This search goes through 9 crystals that contain hafnium looking for a formation energy of -0.53 eV/atom within 0.04 eV/atom. The formation energy of each candidate comes from a separate PET-OMat-S calculation in UPET 0.3.1.

Here is the mean nearest-neighbour distance for each candidate, as found in earlier calculations.

```
candidate    structure  mean nearest-neighbour distance (Å)
HfNi3             R-3m                                 2.53
HfSnS4            R-3m                                 2.64
HfTiGa4           Pmmm                                 2.64
ZrHf6C4N3          R3m                                 2.28
BaHfN2          P4/nmm                                 2.25
HfTiCuP3          Pmm2                                 2.53
ZrHfAlPt         F-43m                                 2.88
Hf2Sn2PI          P4mm                                 2.87
Ca3Hf3Al2C2      P-4m2                                 2.49
```

Among crystals that contain hafnium, a larger mean nearest-neighbour distance has mostly gone with a higher formation energy in earlier results, and the search uses this to choose candidates. We start with HfTiGa4, which gives -0.29 eV/atom. That is too high, so we move to a crystal with a smaller mean nearest-neighbour distance: HfNi3, at 2.53 Å. It gives -0.53 eV/atom. That matches -0.53 eV/atom within the tolerance, so this crystal is the one, found after two runs.